Among 12 crystals of three elements, the aim was an elastic constant C44 of 74.62 GPa to within 3.00 GPa. Each candidate was calculated in turn with vdW-DF in SIESTA.

Values of volume per atom for all candidates were already available from earlier calculations:

| candidate | structure | volume per atom (Å³) |
|---|---|---|
| TaZnO3 | cubic perovskite | 12.922 |
| TaCdO3 | cubic perovskite | 13.286 |
| LaNiAg | P-6m2 | 23.558 |
| PbZrO3 | cubic perovskite | 15.125 |
| LaZnAg | P-6m2 | 25.278 |
| PbTiO3 | cubic perovskite | 12.881 |
| HfNbC2 | P4/mmm | 12.221 |
| LiTaO3 | R3c | 11.120 |
| MgTaO3 | cubic perovskite | 13.010 |
| SnPbO3 | cubic perovskite | 14.867 |
| TaHgO3 | cubic perovskite | 13.383 |
| ZnSiN2 | R3m | 11.162 |

Among crystals of three elements, earlier results had shown that the elastic constant C44 was mostly lower where the volume per atom was larger. We used this to pick candidates.

The first candidate was HfNbC2, with an elastic constant C44 of 173.03 GPa. To bring the value down, we picked LaZnAg, with a larger volume per atom of 25.278 Å³, and obtained 22.37 GPa. This was too low, so the next candidate had a smaller volume per atom: LaNiAg, at 23.558 Å³. It gave 21.53 GPa. LaNiAg did not follow the rule of thumb, and its result moved away from the target. The volume per atom was clearly not all that mattered, and we kept going. Since the result was too low, we chose SnPbO3, with a smaller volume per atom of 14.867 Å³. It gave 73.89 GPa. This was the crystal the search had been looking for, found after four runs.